The biaxial strain in the (100) plane required for the density of Fe3Ni8Pt (Pmmm) to reach 10.648 g/cm³, within a tolerance of 0.030 g/cm³, is located by a series of PBEsol runs in VASP. No settings other than -3, -1.5, 0, +1.5 and +3 % were available for the calculations.

An initial run at 0 % yields 10.413 g/cm³.
The current value was too low. Given that stretching a crystal usually lowers its density, a run at -3 % was carried out, and 10.705 g/cm³ was found.
As the target falls between the values obtained at -3 % and 0 %, the setting -1.5 % is examined, giving 10.551 g/cm³.
No setting meets the tolerance. The neighbouring settings -3 % and -1.5 % give results either side of the target of 10.648 g/cm³, but neither lies close enough. The nearer is -3 %, with 10.705 g/cm³, and a straight line between the two results reaches 10.648 g/cm³ at about -2.4 %.